At what strain along [0001] under uniaxial stress does BN (P6_3/mmc) attain a volume per atom of 8.488 Å³, to within 0.010 Å³? Calculations with LDA in SIESTA are used to answer this. Calculations are available only at the following settings: -1.5, -0.75, 0, +0.75 and +1.5 %.

A first calculation is made at 0 % and returns 8.546 Å³. So far the value is too high. It is known that stretching a crystal usually gives it more volume. The search therefore moves to -0.75 %, and the result is 8.482 Å³. This value satisfies the tolerance, and the search therefore ends. Exactly 8.488 Å³ would, by interpolation between the runs, correspond to a setting of about -0.680 %.